This record follows a search through 10 point defects in crystals that contain silicon for a maximum gap near the Fermi level of 2.94 eV, within 0.10 eV. Each candidate is calculated in turn with PBE, using CP2K 2026.2.

The change in volume per atom of each candidate is known from earlier calculations and is listed below.

```
candidate  crystal structure                      defect  change in volume (%)
Si3Ge                     Pm  Al-doped, cell of 24 atoms                 0.574
SiSnC2                  P3m1   N-doped, cell of 32 atoms                 0.089
SiGeN2O                 P2_1                     8.33% S                 3.145
SiO2                P4_2/mnm  Al-doped, cell of 48 atoms                 0.836
Ru2Si3                 P-4c2                    12.5% Co                −1.663
Si3Ge3N8                  Pm                     6.25% O                 1.514
LuNbSi2O8              I-4m2  In-doped, cell of 48 atoms                 3.357
SiGe             zinc blende                     6.25% C                −4.341
ZrSiC2                P6_3mc  Ga-doped, cell of 32 atoms                 1.266
Cd4SiSnO8              F-43m                      25% Al                −5.086
```

In earlier results for point defects in crystals that contain silicon, the maximum gap near the Fermi level was mostly larger when the change in volume per atom was larger. The next candidate is chosen with this in mind. For the first candidate, Ru2Si3 with 12.5% Co, the maximum gap near the Fermi level comes out as 0.59 eV. Too low. Moving to a larger change in volume per atom, the search takes SiGeN2O with 8.33% S, at 3.145 %, which returns 1.60 eV. Since the value falls short of the target, In-doped LuNbSi2O8 was taken next because of its larger change in volume per atom of 3.357 %. The result is 3.00 eV. This crystal is the one the search was for. It took three runs to find it.